## Determination of the biaxial strain in the (001) plane yielding a specified mean nearest-neighbour distance for YNiBi (half-Heusler)

A mean nearest-neighbour distance of 2.780 Å, within 0.003 Å, was sought for YNiBi (half-Heusler) by varying the biaxial strain in the (001) plane. All runs were performed with optB88-vdW in SIESTA 5.4.2. Results can be obtained at -2, -1, 0, +1 and +2 %, and at no other settings.

Initially, a value of 2.820 Å was obtained at +1 %.

The result up to this point was too high. This, together with the fact that stretching a crystal usually moves its atoms apart, led to -1 % being calculated next, and 2.792 Å was obtained.

A straight line through the last two runs reaches the target at about -1.9 %. The nearest available setting, -2 %, gave 2.779 Å.

With this, the target was reached to within the tolerance after three runs in total.